Among 12 crystals that contain nitrogen, one with a minimum direct gap of 6.310 eV, within 0.200 eV, is sought. Calculations use G0W0@PBEsol in VASP, one candidate per run. Structural relaxation was done separately, with PBE, prior to these calculations. For guidance, the already known mean atomic mass of the candidates is tabulated below.

```
candidate         mean atomic mass (u)
ScAl3N4 (P3m1)                      23
ScAlGaN3 (Imm2)                     31
ScInN2 (P-4m2)                      47
Sc3InN4 (P-43m)                     38
AlBN2 (P3m1)                        16
Y3Sc2InN6 (P3m1)                    46
Ga3AlN4 (P-43m)                     37
AlB5N6 (R3)                         14
GaInN2 (P3m1)                       53
B4P3N (P-43m)                       19
Al2InBN4 (P3m1)                     29
Al4P3N (P-43m)                      27
```

Guide for crystals that contain nitrogen: a higher mean atomic mass mostly means a smaller minimum direct gap, according to earlier results.

The first candidate is Sc3InN4, with a minimum direct gap of 2.938 eV. The result is below the target, so the next candidate has a lower mean atomic mass: AlBN2, at 16 u. It gives 6.351 eV. This crystal meets the target of 6.310 eV within tolerance. The search ends after two runs.